# Screening crystals of space group Immm that contain oxygen for a target density

Objective: one of 9 crystals of space group Immm that contain oxygen with a density of 9.10 g/cm³, to within 0.20 g/cm³. Method: SevenNet-l3i5 in SevenNet, one candidate per run.

For guidance, the already known mean atomic mass of the candidates is tabulated below.

| candidate | mean atomic mass (u) |
|---|---|
| Na2NiO2 | 27.33 |
| Hf3WO8 | 70.61 |
| WSi3O8 | 33.01 |
| GeSn3O8 | 46.40 |
| Sc3Hf2N3O4 | 49.82 |
| Ir3RuO8 | 67.14 |
| Sc3Zr2N3O4 | 35.28 |
| Sc3Ti2N3O4 | 28.05 |
| Na2CuO2 | 28.30 |

Previous results for crystals of space group Immm that contain oxygen establish a tendency for the density to be higher where the mean atomic mass is higher. The search makes use of this. Starting with WSi3O8, the density is 5.97 g/cm³. The last value lies below the target. Moving to a higher mean atomic mass, Sc3Hf2N3O4 (49.82 u) is calculated, and 6.28 g/cm³ is obtained. The value falls short of the target. Hf3WO8, whose mean atomic mass is higher at 70.61 u, is calculated next. It gives 9.23 g/cm³. This crystal is therefore identified as the one sought, and no further candidates are examined.